Which of 12 crystals that contain bismuth has a minimum direct gap of 1.64 eV, within 0.10 eV? Candidates are calculated one at a time with PW91 in FLEUR MaX-R8.1. All crystal structures had previously been relaxed using PBE. For all candidates, the mean atomic mass is known in advance, as listed below.

| candidate | mean atomic mass (u) |
|---|---|
| LaBi2BrO4 (P4/mmm) | 87.6 |
| ScBiSeO2 (I4mm) | 73.0 |
| YPb2BiO6 (Fm-3m) | 80.8 |
| ScBiSO2 (I4mm) | 63.6 |
| Bi4PClO4 (C2/m) | 96.6 |
| AlBiO3 (cubic perovskite) | 56.8 |
| LaLu2BiO6 (Pm) | 79.4 |
| KBiS2 (R-3m) | 78.0 |
| LaAl2BiO6 (P4/mmm) | 49.8 |
| YBi2BrO4 (P4/mmm) | 81.3 |
| Ca2Mg4Bi3Sb (Cm) | 92.6 |
| LuBi2BrO4 (P4/mmm) | 92.1 |

The choice of candidates is guided by earlier results for crystals that contain bismuth. In these, the minimum direct gap is mostly smaller when the mean atomic mass is higher. Candidate 1 is LaLu2BiO6. Its minimum direct gap is 3.26 eV. The result is above the target. A higher mean atomic mass is chosen next: Bi4PClO4, with 96.6 u, which gives 0.47 eV. A linear estimate gives a mean atomic mass of about 89.4 u. Among the remaining candidates, LaBi2BrO4 comes closest at 87.6 u. It gives 1.72 eV. This crystal is the one that was sought. Its value matches the target of 1.64 eV within the tolerance.